The aim here is a density of 6.70 g/cm³ for AlN (wurtzite), accurate to 0.20 g/cm³, and the setting to vary is the share of Al replaced by In. All runs use PBE+D3(BJ) in CP2K 2026.2. It is worth stating the constraint explicitly: the only settings available for runs are 0, 25, 50, 75 and 100 %.

The first calculation is done at 75 %. It gives 6.10 g/cm³.
That is too low, and from one run we cannot tell which way to go. So we try 50 % as well, which gives 5.39 g/cm³.
If we draw a straight line through the last two points, it meets the target near 96 %. We take 100 %, the closest setting we have, and obtain 6.69 g/cm³.
This is within the tolerance, and the search is complete after three runs.